### Searching sulfur-doped crystals that contain nitrogen for a target substitution energy

The aim is to find, among 12 sulfur-doped crystals that contain nitrogen, a crystal whose substitution energy comes to 2.87 eV within 0.20 eV. The substitution energy of one candidate at a time is calculated with PBEsol in Quantum ESPRESSO 7.5.

For each candidate, the distance to the site's neighbours is already available from earlier calculations and is collected in the table that follows.

```
candidate,crystal structure,defect,mean distance to neighbours (Å)
Ti2AlN,P6_3/mmc,"S-doped, cell of 32 atoms",2.23
Hf3NbN4,Pm-3m,"S-doped, cell of 32 atoms",2.39
Si5GeN8,I-4,"S-doped, cell of 28 atoms",2.20
Sc3InN4,R-3m,"S-doped, cell of 32 atoms",2.45
YN,rock salt,"S-doped, cell of 32 atoms",2.59
La2TiMoN4,P-6m2,"S-doped, cell of 32 atoms",2.48
Zr3Hf2NbN6,P2/m,"S-doped, cell of 24 atoms",2.46
TaNbN,P31m,"S-doped, cell of 27 atoms",2.30
HfNbCN,P3m1,"S-doped, cell of 36 atoms",2.39
LaY2N3,P-3m1,"S-doped, cell of 24 atoms",2.68
Ge2SiN4,Pm,"S-doped, cell of 28 atoms",2.21
Si2N2O,Cmc2_1,"S-doped, cell of 30 atoms",2.23
```

The choice of candidates followed a trend seen in earlier results for sulfur-doped crystals that contain nitrogen, where a larger distance to the site's neighbours mostly comes with a lower substitution energy. The search begins with S-doped Sc3InN4, and the calculation gives 1.22 eV. Being below the target, this calls for a smaller distance to the site's neighbours. The next candidate is therefore S-doped TaNbN, whose distance to the site's neighbours of 2.30 Å leads to 2.94 eV. This crystal is therefore the one the search was looking for, found after two runs.